The aim is to find which of 10 crystals of four elements has an effective hole mass of 0.468 mₑ, to within 0.010 mₑ. The effective hole mass is calculated for one candidate at a time with rSCAN in VASP. The geometries come from an earlier relaxation with r2SCAN. Previously calculated values of the minimum direct gap are as follows for each candidate.

```
candidate	structure	minimum direct gap (eV)
Zn3TeSeS	Imm2	1.58
Al2In3As3P2	R3m	1.04
Al2Ga3InN6	Cm	2.27
B3SbAsP	Imm2	0.68
Al3SbAsP	Imm2	1.52
ZrTi2Pb3O9	P4/mmm	1.96
YScGaN3	Imm2	2.02
Ga6SbAsP4	C222	1.13
Al5GaSb2P4	Cm	0.97
MgCd5SeS5	P31m	1.80
```

The choice is guided by earlier results for crystals of four elements: in these, the effective hole mass is mostly larger where the minimum direct gap is larger.

The search starts with Zn3TeSeS, which gives 0.290 mₑ. This is too low, so a crystal with a larger minimum direct gap is tried next: Al2Ga3InN6, whose minimum direct gap is 2.27 eV. It gives 0.667 mₑ. On a linear estimate, the target corresponds to a minimum direct gap near 1.91 eV. Among the remaining crystals ZrTi2Pb3O9 is closest, at 1.96 eV, and its result is 0.465 mₑ. This is the crystal that matches 0.468 mₑ, so the search finishes here.